**Search over biaxial strain in the (10-10) plane for a given mean nearest-neighbour distance of KSnAs (P6_3mc)**

This search determines the biaxial strain in the (10-10) plane that gives KSnAs (P6_3mc) a mean nearest-neighbour distance of 2.924 Å within 0.002 Å. Each run is an SCAN calculation in VASP 6.6.1. The available settings are limited to -2, -1, 0, +1 and +2 %.

The initial run is at 0 %. It gives 2.918 Å. The last result is too low. Given that stretching a crystal usually moves its atoms apart, the search moves to +1 %. This setting yields 2.921 Å. A straight line through the last two runs reaches the target at about +2.0 %. The nearest available setting is +2 %, which gives 2.925 Å. This meets the target: at +2 %, the result is 2.925 Å, after three runs in total.